# Identification of a crystal with a given minimum direct gap among films with (100) faces

Calculations with r2SCAN in the unnamed plane-wave code are used to find, among 11 films with (100) faces, one with a minimum direct gap of 1.6 eV within 0.1 eV. Each calculation treats a single candidate.

The mean nearest-neighbour distance of each candidate is known from earlier calculations and is listed in the following table.

| candidate | crystal structure | film | mean nearest-neighbour distance (Å) |
|---|---|---|---|
| BaLi2GeS4(100) | I-42m | 13.4 Å | 2.397 |
| ZrTiO4(100) | Pmn2_1 | 7.8 Å | 1.853 |
| Ag2SnSeS2(100) | Cmc2_1 | 18.3 Å | 2.445 |
| Sr2Ca2Bi2O(100) | Imm2 | 4.8 Å | 2.695 |
| SrCaSb(100) | I4/mmm | 4.8 Å | 3.213 |
| SrAlGaS4(100) | P4/nbm | 11.0 Å | 2.382 |
| SrTiO3(100) | I4/mcm | 5.6 Å | 1.960 |
| AlAgHg2S4(100) | I-42m | 8.6 Å | 2.318 |
| Li2ScInO4(100) | I-4m2 | 6.4 Å | 2.090 |
| Y10Se2O13(100) | – | 11 Å, Se at the surface | 2.247 |
| HfO2(100) | P4_2/nmc | 5.3 Å | 2.063 |

Within films with (100) faces, those with a larger mean nearest-neighbour distance have in earlier results mostly shown a smaller minimum direct gap. The next candidate is chosen with this in mind.

For SrCaSb(100), the first candidate, the calculation gives 0.6 eV.

This is too low, so a crystal with a smaller mean nearest-neighbour distance is taken next: Sr2Ca2Bi2O(100), with a mean nearest-neighbour distance of 2.695 Å. It gives 0.8 eV.

The result falls short of the target. The next candidate is therefore Ag2SnSeS2(100), whose mean nearest-neighbour distance is smaller at 2.445 Å. Its result is 0.9 eV.

Being below the target, the result points to a crystal with a smaller mean nearest-neighbour distance. For Y10Se2O13(100), with 2.247 Å, the calculation gives 1.7 eV.

Since this crystal matches the target of 1.6 eV, the search concludes with it.